## Data on CdSe (zinc blende): share of Se replaced by S and the resulting band gap

At which share of Se replaced by S does the band gap of CdSe (zinc blende) come to 0.78 eV, within 0.03 eV? Calculations with revPBE+D3(BJ) in CP2K are used to answer this. Calculations are available only at the following settings: 0, 25, 50, 75 and 100 %.

The search begins at 0 %, which gives 0.70 eV. The search proceeds to 25 % and obtains 0.80 eV. This follows from the first run, made at the edge of the range, having returned too low a value, which left only one side to explore. As this falls within the tolerance, the search is complete. Interpolated between the runs, the setting for exactly 0.78 eV is about 20.0 %.